**Pressure as a control of the mean nearest-neighbour distance in AlGaSbN (R3m)**

This section locates, by PBE+D3(BJ) calculations in VASP, the pressure for which the mean nearest-neighbour distance of AlGaSbN (R3m) equals 2.097 Å within 0.002 Å. Calculations are available only at 0, 2, 4 and 8 GPa.

The calculation at 0 GPa, the starting point, gives 2.115 Å. The value so far is too high. Since pressure usually brings the atoms closer together, the next run used 4 GPa, which gave 2.097 Å. The result meets the target of 2.097 Å within the tolerance, ending the search after two runs.